## Search of crystals of space group P6/mmm for a wanted volume per atom

The question is which of 10 crystals of space group P6/mmm has a volume per atom of 26.93 Å³, within 0.80 Å³. The volume per atom is calculated with PBEsol in the unnamed code, one candidate at a time. The table lists the known mean atomic mass for each candidate.

| candidate | mean atomic mass (u) |
|---|---|
| La | 139 |
| LaRu3Si2 | 83 |
| Li3N | 9 |
| In | 115 |
| YRu3Si2 | 75 |
| Hf | 178 |
| Rh | 103 |
| I | 127 |
| Lu | 175 |
| CoSn | 89 |

Going by earlier results for crystals of space group P6/mmm, those with a higher mean atomic mass mostly have a larger volume per atom. This guides which one to try.

1. A first run on YRu3Si2 yields 15.72 Å³.
2. With the last result too low, La follows (mean atomic mass 139 u, which is higher), and it gives 34.24 Å³.
3. From a linear estimate, the target should be near a mean atomic mass of 114 u. Among the remaining crystals, In (115 u) is closest and gives 26.31 Å³.

It falls within the tolerance, so the crystal has been found.